### Finding the biaxial strain in the (0001) plane that gives AlIn3O6 (R3) a target band gap

Goal: the biaxial strain in the (0001) plane at which AlIn3O6 (R3) has a band gap of 2.969 eV, within 0.020 eV. Calculations with HSE06@PBE in GPAW. Before these runs, each structure was relaxed with PBE. Choice of setting is restricted to -1.6, -0.8, 0, +0.8 and +1.6 %.

Start at 0 %, giving 3.065 eV. The result is too high. To find the direction, a run at +1.6 % follows: 2.865 eV. A straight line through the last two results points to about +0.77 %. +0.8 % is the nearest setting and gives 2.968 eV. The target of 2.969 eV is met within tolerance, so the search stops here.

All runs above are tabulated here in order of execution.

\begin{tabular}{lr}
\hline
strain (\%) & band gap (eV) \\
\hline
0 & 3.065 \\
1.6 & 2.865 \\
0.8 & 2.968 \\
\hline
\end{tabular}